Finding the share of Ge replaced by Si that gives Ge5Sn3 (R3) a target density of states near the Fermi level

Calculations with PBE in GPAW 26.7.0 are used to find at which share of Ge replaced by Si the density of states near the Fermi level of Ge5Sn3 (R3) comes to 0.295 states/eV per atom, within 0.004 states/eV per atom. Calculations can be done at 0, 20, 60, 80 and 100 % only.

A first calculation at 80 % yields 0.306 states/eV per atom. This is too high. One run does not show which way to go, so a second run is made at 60 %. It gives 0.325 states/eV per atom. A linear estimate from the last two runs puts the target near 92 %. We run at 100 %, the closest setting, and get 0.286 states/eV per atom. No available setting meets the target. The results for the neighbouring settings 80 % and 100 % bracket 0.295 states/eV per atom, but both lie outside the tolerance. 100 % comes closest, at 0.286 states/eV per atom. Between the two, a straight line gives about 91 %.